Calculations with PET-OMAD-S in UPET are used to find the pressure that brings the linear thermal expansion coefficient at 300 K of BaO (rock salt) to 8.86 ×10⁻⁶/K, within 0.50 ×10⁻⁶/K. Calculations can be done at 0, 1.5, 3 and 6 GPa and at no other setting.

A first calculation at 0 GPa yields 17.89 ×10⁻⁶/K. A value that is too high at the outermost setting leaves a single direction open. The search therefore continues with 3 GPa and obtains 13.04 ×10⁻⁶/K. A straight line through the two latest results crosses the target near 5.6 GPa. The closest available setting is 6 GPa, and it yields 8.58 ×10⁻⁶/K. This agrees with 8.86 ×10⁻⁶/K to within the tolerance, and the search is complete.